The question is which of 10 crystals of space group P-4m2 has a maximum zone-centre phonon frequency without LO shift of 322 cm⁻¹, within 20 cm⁻¹. The maximum zone-centre phonon frequency without LO shift is calculated for one candidate at a time with PBEsol in VASP 6.6.1.

Values of bulk modulus known from earlier calculations are listed below for each candidate:

| candidate | bulk modulus (GPa) |
|---|---|
| Zn2SeO | 93 |
| CdPbP2 | 57 |
| LiAgGeN2 | 114 |
| MgCdSe2 | 50 |
| Si3Sn | 76 |
| GeSnPb2 | 38 |
| ZnPbP2 | 65 |
| Zn3HgSe4 | 62 |
| SiGe3 | 74 |
| ZrHfGe2O8 | 184 |

Earlier results for crystals of space group P-4m2 indicate that those with a higher bulk modulus mostly have a higher maximum zone-centre phonon frequency without LO shift, and the choice was guided by this. Starting with Zn3HgSe4, a value of 229 cm⁻¹ is found. To bring the result up, SiGe3 was tried, having a higher bulk modulus of 74 GPa. It gives 392 cm⁻¹. From a straight line through the two most recent results, a bulk modulus of about 69 GPa is expected to meet the target. ZnPbP2, with 65 GPa, is nearest among those left and yields 313 cm⁻¹. The search therefore stops here, since this is the crystal that was sought.